# Finding the biaxial strain in the (0001) plane at which MoN (WC type) reaches a target mean nearest-neighbour distance

The biaxial strain in the (0001) plane is sought at which the mean nearest-neighbour distance of MoN (WC type) reaches 2.188 Å, within 0.002 Å. This is answered by calculations with PBEsol in VASP. Runs are possible only at -3, -1.5, 0, +1.5 and +3 %.

First, 0 % is tried. It gives 2.167 Å. The present value is too low. The side to search is set by a known relation: stretching a crystal usually moves its atoms apart. Accordingly +1.5 % is used. It yields 2.178 Å. By a linear estimate, about +2.9 % is needed. This is rounded to +3 %. There, 2.189 Å is obtained. The tolerance is met, so no further runs are needed.